### Finding the biaxial strain in the (001) plane that sets the minimum direct gap of Na2S (antifluorite)

The goal is a minimum direct gap of 2.249 eV for Na2S (antifluorite), within 0.008 eV. We vary the biaxial strain in the (001) plane and calculate with LDA in FLEUR MaX-R8.1. The crystal structures were relaxed with PBE beforehand. Calculations are available only at -1.6, -0.8, 0, +0.8 and +1.6 %.

We start at +1.6 %. This gives 2.116 eV. The search began at an end of the available settings. That result falls short of the target. The next candidate is 0 %, on the only side left. It yields 2.217 eV.

A straight line through the last two points meets the target near -0.51 %. We take -0.8 %, the nearest setting, which gives 2.244 eV. This is within the tolerance of the target, so the search stops.